AlN (wurtzite): finding the pressure for a given volume per atom

Task: determine the pressure for which the volume per atom of AlN (wurtzite) equals 10.395 Å³ to within 0.030 Å³, using CHGNet 0.3.0+D3(BJ) calculations in the chgnet package. The available settings are 0, 2.5, 5 and 10 GPa. Runs cannot be performed anywhere else.

At 10 GPa the result is 9.852 Å³. The current result is too low. Given that pressure lowers the volume per atom, 5 GPa is the sensible next choice, and it yields 10.137 Å³. A straight line through the two latest results meets the target near 0.5 GPa, so the next run is at 0 GPa: 10.392 Å³. That lies within the tolerance, and the search is complete after three runs.

The following table sets out each run in turn, in the order in which the calculations were made.

```
pressure (GPa)  volume per atom (Å³)
10                             9.852
5                             10.137
0                             10.392
```